# Searching crystals of space group Pmm2 for a given minimum direct gap

There are 15 crystals of space group Pmm2 to choose from. We look for one with a minimum direct gap of 0.952 eV, within 0.100 eV, calculating one candidate at a time with LAK in VASP 6.6.1. A separate relaxation with rev-vdW-DF2 supplied the crystal structures.

The candidates and their known mean atomic masses appear in the table.

| candidate | mean atomic mass (u) |
|---|---|
| InBN2 | 38 |
| Al3Ga5N8 | 34 |
| NbReW2Se8 | 107 |
| TaSn2BiO6 | 72 |
| NbReW2S8 | 75 |
| AlB3N4 | 14 |
| W3MoSe8 | 107 |
| NbReW2Te8 | 139 |
| WMo3Te8 | 124 |
| Ba2TaBiO6 | 76 |
| Sr2TaBiO6 | 66 |
| GaB3As2N2 | 35 |
| Al3B5N8 | 15 |
| InB3N4 | 25 |
| AlBN2 | 16 |

Among crystals of space group Pmm2, a higher mean atomic mass has in earlier results mostly gone together with a smaller minimum direct gap. The search draws on this tendency.

For Ba2TaBiO6, the first candidate, the calculation yields 2.788 eV.

The value lies above the target. A higher mean atomic mass is called for, and NbReW2Te8, at 139 u, gives 0.722 eV.

A linear estimate gives a mean atomic mass of about 132 u for the target. Of the candidates left, WMo3Te8 lies closest, at 124 u. It gives 0.934 eV.

This meets the target of 0.952 eV within the tolerance. The crystal sought has been found after three runs.